Using r2SCANh in VASP 6.6.1, I compute the band gap of one candidate after another among 12 crystals that contain selenium until one is at 2.758 eV to within 0.200 eV. The crystal structures had been relaxed with r2SCAN before these calculations.

Known beforehand for all candidates: the mean atomic mass, as follows.

```
candidate             mean atomic mass (u)
HgSe (zinc blende)                     140
Cu4Hg2GeSnSe8 (Amm2)                    92
Hg2SeS (P3m1)                          128
InAgSe2 (I-42d)                         95
Zn2SeS (P3m1)                           60
Mg2SeS (P3m1)                           40
CaMg5Se6 (Cm)                           53
MnSe2O6 (P2_1/c)                        34
TlBiSe2 (I4/mcm)                       143
Ca5MgSe6 (Cm)                           58
CaSe (zinc blende)                      60
ZrSnSe2S2 (Cm)                          72
```

Earlier results for crystals that contain selenium show that those with a higher mean atomic mass mostly have a smaller band gap. I use this to choose the next candidate.

Starting with ZrSnSe2S2, I get a band gap of 0.722 eV. Below target. Next candidate: MnSe2O6, mean atomic mass 34 u, which is lower. It gives 2.734 eV. This is within tolerance, so the search ends here after two runs.